Calculations with LDA in SIESTA are used to find the biaxial strain in its plane at which GaTlS2 (single layer) has a band gap of 1.179 eV, within 0.005 eV. Calculations can be performed at -1, 0, +1 and +2 % only.

Starting at 0 %, the run returns 1.216 eV.

Too high, but a single run cannot show which way to move. The second run, at +1 %, yields 1.180 eV.

With this result inside the tolerance, the workflow finishes after two runs.